Among 14 crystals that contain palladium, we look for one with a density of 11.9 g/cm³, within 0.2 g/cm³, calculating the density with PBEsol in VASP 6.6.1 for one candidate at a time. Below, the candidates are listed together with their known mean atomic mass.

| candidate | structure | mean atomic mass (u) |
|---|---|---|
| TlPd5Se | P4/mmm | 116.5 |
| LiPd | R-3m | 56.7 |
| ScInPd2 | Heusler | 93.2 |
| In2Pd3PCl | R3m | 87.9 |
| In2Au3Pd2Ge3 | P2/m | 125.1 |
| HfAlPd2 | P4/mmm | 104.6 |
| V2Ni5Pd5 | Pmmm | 77.3 |
| Sr2Au3PdGe4 | C222 | 116.3 |
| PdC6 | P6/mmm | 25.5 |
| AgAuPd2Sb2 | P3m1 | 126.9 |
| PdPtTe4 | Pca2_1 | 135.3 |
| Y2PdO4 | I4/mmm | 49.7 |
| PdPtSiGe | Cm | 100.6 |
| Co3Pd | Fm-3m | 70.8 |

In earlier results for crystals that contain palladium, candidates with a higher mean atomic mass mostly also had a higher density, so we let the mean atomic mass steer the search. The first candidate is HfAlPd2, with a density of 11.1 g/cm³. The value lies below the target, so we move to TlPd5Se, whose higher mean atomic mass of 116.5 u should help. It gives 11.8 g/cm³. The result falls within the tolerance, so this is the crystal the search was after.